Finding the biaxial strain in the (0001) plane at which Al10WMo (P312) has the desired density

The aim is to find the biaxial strain in the (0001) plane at which the density of Al10WMo (P312) comes to 4.78 g/cm³, within 0.02 g/cm³. Calculations with PBE in VASP 6.6.1 are used for this. The available settings are limited to -2, -1, 0, +1 and +2 %, and no runs can be made at other values.

A first run is made at 0 %. It gives 4.92 g/cm³.

The value obtained is too high. Physically, stretching a crystal usually lowers its density. The search accordingly proceeds to +1 %, with a result of 4.84 g/cm³.

From a straight line through the last two points, about +1.7 % is expected to meet the target. The nearest setting is +2 %, and it gives 4.77 g/cm³.

The target is 4.78 g/cm³, and this result falls within the tolerance. The search ends after three runs.